**Adjusting biaxial strain in the (111) plane to reach a chosen strain normal to the plane in Y2Ti2O7 (Fd-3m)**

The task was to determine at which biaxial strain in the (111) plane Y2Ti2O7 (Fd-3m) has a strain normal to the plane of -0.596 % to within 0.100 %. I answered it with PBEsol runs in Quantum ESPRESSO 7.5. I can only run calculations at the following settings: -1.6, -0.8, +0.8 and +1.6 %.

At -0.8 %, the first result was 0.639 %. At this point the result is too high. I know that a crystal that is stretched in a plane usually gets thinner across it, so the next setting to try is +1.6 %. It gave -1.206 %.

The linear estimate from the two latest runs is +0.81 %. Taking the nearest setting, +0.8 %, I obtained -0.615 %. The result lies within the tolerance of the target, so no further runs are needed.